The aim is to find the thickness of a film with (110) faces at which the ionisation energy of GaP (zinc blende) reaches 5.36 eV, within 0.01 eV, using PBE+D3 calculations in CP2K 2026.2. The crystal structures used here had been relaxed beforehand with PBEsol. We can run the calculations at 3.8, 9.6, 15.4 and 21.1 Å, and at no other settings.

The first run, at 15.4 Å, gives 5.34 eV.

As the value is below the target and the direction is not yet known, a run at 21.1 Å follows. The result is 5.33 eV.

Wrong direction. Turning to the other side, 9.6 Å gives 5.36 eV.

This lies within the tolerance, so the search ends here.